**Finding a crystal with a given minimum direct gap among crystals with the rock-salt structure**

Here the task was to find, among 12 crystals with the rock-salt structure, a crystal with a minimum direct gap of 8.62 eV (tolerance 0.10 eV). We worked through them one by one with HSE06 calculations in Quantum ESPRESSO 7.5. Before any of this, the crystal structures had been relaxed with r2SCAN. What we knew going in was the mean atomic mass of each candidate, shown below.

```
candidate  mean atomic mass (u)
LiBr                       43.4
ZnO                        40.7
NaF                        21.0
CsBr                      106.4
BaO                        76.7
KBr                        59.5
SrS                        59.8
AgBr                       93.9
NaCl                       29.2
CaO                        28.0
NaBr                       51.4
RbBr                       82.7
```

Among crystals with the rock-salt structure, earlier results showed a higher mean atomic mass mostly going with a smaller minimum direct gap, and that guided which candidate we picked. Our first calculation was for LiBr and gave a minimum direct gap of 6.12 eV. The value was too low. Next came NaF, a crystal with a lower mean atomic mass (21.0 u), and it gave 8.66 eV. So this was the crystal we had been looking for.